Goal: a volume per atom of 19.838 Å³ (tolerance 0.040 Å³) for Cs2YAgF6 (Fm-3m), by adjusting the biaxial strain in the (110) plane. Method: r2SCAN in the unnamed code. Calculations can be carried out at 0, +1.5, +3 and +4.5 % and at no other setting.

I began with a run at +3 %, which gave 20.106 Å³. At this point the result is too high. I know that stretching a crystal usually gives it more volume, so the next setting to try is +1.5 %. It gave 19.848 Å³. The result lies within the tolerance of the target, so no further runs are needed.